Which biaxial strain in the (001) plane gives Ba2Mn2BiSb3 (I4mm) a density of 6.30 g/cm³, to within 0.02 g/cm³? PBE runs in VASP 6.6.1 settle this. Runs are possible only at the following settings: -3, -1.5, 0, +1.5 and +3 %.

First run: 0 %, giving 6.36 g/cm³.

So far the value is too high, and stretching a crystal usually lowers its density. Hence the next run uses +1.5 %. Result: 6.26 g/cm³. Result: no setting qualifies. The neighbours 0 % and +1.5 % bracket 6.30 g/cm³ without reaching the tolerance. +1.5 % is nearer, with 6.26 g/cm³. On a straight line between them, 6.30 g/cm³ is reached at about +0.9 %.